Searching crystals that contain indium for a target refractive index

We look for a crystal among 12 crystals that contain indium whose refractive index is 2.409, to within 0.040. Candidates are calculated one by one with r2SCAN in the unnamed code.

The table below lists the minimum direct gap of each candidate, taken from earlier calculations.

| candidate | minimum direct gap (eV) |
|---|---|
| KIn2Cl3 (Immm) | 2.48 |
| Al3InO6 (R-3) | 4.70 |
| In2TeS (Pmn2_1) | 1.59 |
| InPSe2S2 (C2) | 2.47 |
| ScAl2In3N6 (P31m) | 1.71 |
| LuYIn2O6 (Imm2) | 2.80 |
| Al5InN6 (P31m) | 3.61 |
| Y2InCu3O6 (C2/m) | 2.18 |
| Al5In3N8 (Pm) | 2.06 |
| ScInW2O8 (P-3m1) | 3.64 |
| La2AlInO6 (R-3) | 5.04 |
| In2CdTe4 (I-4) | 1.35 |

We rely on a trend seen in earlier results for crystals that contain indium. Those with a larger minimum direct gap mostly have a lower refractive index.

First we calculate In2CdTe4, which gives 2.864. The result lies above the target, so the search moves to a larger minimum direct gap. LuYIn2O6, at 2.80 eV, gives 2.047. A linear estimate from the last two results points to a minimum direct gap of about 2.16 eV. The closest candidate left is Y2InCu3O6, at 2.18 eV. It gives 2.183. Since the value falls short of the target, In2TeS was taken next because of its smaller minimum direct gap of 1.59 eV. The result is 3.127. The last two results, joined by a straight line, suggest a minimum direct gap of about 2.04 eV. Among those left, Al5In3N8 (2.06 eV) is closest. The result is 2.273. A straight line through the last two results puts the target at a minimum direct gap of about 1.99 eV. Of the remaining candidates, ScAl2In3N6 comes nearest (1.71 eV), and it gives 2.411. So this is the crystal that was looked for, and no further candidates need to be checked.